# Searching crystals of space group P1 for a target band gap

To find a band gap of 3.158 eV within 0.070 eV among 9 crystals of space group P1, the candidates are calculated one by one with HSE06 in VASP 6.6.1. The structures were taken from an earlier relaxation with PBE+D3(BJ). The table below lists each candidate together with its mean atomic mass, which is known beforehand.

```
candidate     mean atomic mass (u)
Zr2Br3Cl5                    59.94
ZnCdAsPS6                    47.60
NaLiH8C6N6O8                 10.74
HfTiBr5Cl3                   73.22
Nb3WSe4S4                    75.56
ZrHf2TiCl16                  53.16
HfTiBrCl7                    55.44
Ti2Br3Cl5                    51.27
YTaBr7Cl                     86.46
```

Among crystals of space group P1, a higher mean atomic mass mostly goes with a smaller value of band gap, according to earlier results. The search makes use of this.

Starting with NaLiH8C6N6O8, the band gap is found to be 6.048 eV.

To bring the value down, the next candidate is Ti2Br3Cl5, with a higher mean atomic mass of 51.27 u. Its result is 3.149 eV.

This is the crystal that was looked for, and the search ends.